This memo records a search for the pressure at which Cu2Se (Pn-3m) has a volume per atom of 21.64 Å³, within 0.07 Å³, using r2SCAN in the unnamed plane-wave code. The set of permitted settings is 0, 1.5, 3 and 4.5 GPa. Runs outside this set are not possible.

The first run, at 0 GPa, gives 23.12 Å³. Value so far: too high. Known behaviour: pressure lowers the volume per atom. Next setting: 3 GPa, result 22.08 Å³.

Drawing a straight line through the last two points puts the target near 4.3 GPa. The run at 4.5 GPa, the closest available setting, gives 21.65 Å³. This satisfies the tolerance, so no further runs are needed. Total: three runs.